This report covers a search for the biaxial strain in the (001) plane that gives TaAl3 (I4/mmm) a Fermi velocity of 3.11 ×10⁵ m/s within 0.01 ×10⁵ m/s, based on PBEsol calculations in Elk 10.4.9. Structures used here come from an earlier relaxation with r2SCAN. The available settings are limited to -1, 0, +1 and +2 %, and no runs are possible in between.

At 0 %, the first calculation yields 3.27 ×10⁵ m/s.

The result lies above the target. A second run at +2 % is made to find the direction and yields 3.11 ×10⁵ m/s. The search ends here, since the result is close enough to the target. Total: two runs.